Goal: among 11 crystals that contain aluminium, find one with a mean nearest-neighbour distance of 2.81 Å within 0.03 Å. The mean nearest-neighbour distance is computed with PBEsol in VASP 6.6.1 for one candidate after another. I start from the mean atomic mass, which is available for all candidates:

```
candidate,mean atomic mass (u)
Sc2Hf2Al3 (P6/mmm),75.4
Al2Ga3N5 (Cm),33.3
Al8CoCu2Rh (P422),42.1
Al2Fe3Mo3 (R-3m),63.7
AlIn5As5P (Pm),83.9
Hf6AlSn (Pm-3),152.1
LaSc2AlO6 (Pmn2_1),35.2
Al2Cd4AgIr (R3m),100.5
Sc3Zn2AlO8 (R-3m),30.0
AlIn5Pd3 (P3m1),102.3
KAlF4 (Cmmm),23.7
```

Earlier results for crystals that contain aluminium show that those with a higher mean atomic mass mostly have a larger mean nearest-neighbour distance. I used this to guide the choice.

The first candidate is KAlF4, with a mean nearest-neighbour distance of 1.93 Å. Below the target, so next comes AlIn5Pd3, whose mean atomic mass is higher at 102.3 u. It gives 2.69 Å. That is too low, so the next candidate should have a higher mean atomic mass. I chose Hf6AlSn, whose mean atomic mass is 152.1 u. It gives 2.80 Å. That is within tolerance of the target, so this is the crystal the search was for.